# Setting the volume per atom of NbP (I4_1md) by strain along [110] under uniaxial stress

At what strain along [110] under uniaxial stress does the volume per atom of NbP (I4_1md) reach 15.31 Å³, within 0.01 Å³? Calculations with PBEsol in VASP answer this. Runs are possible only at -3, -2, -1 and 0 %.

Start at 0 %. This gives 15.54 Å³. Current value: too high. Because stretching a crystal usually gives it more volume, we move to −1 %. Result: 15.46 Å³. A linear estimate from the last two points gives about −2.9 %. We run the closest available setting, −3 %, and get 15.31 Å³. This is within the tolerance. The search ends.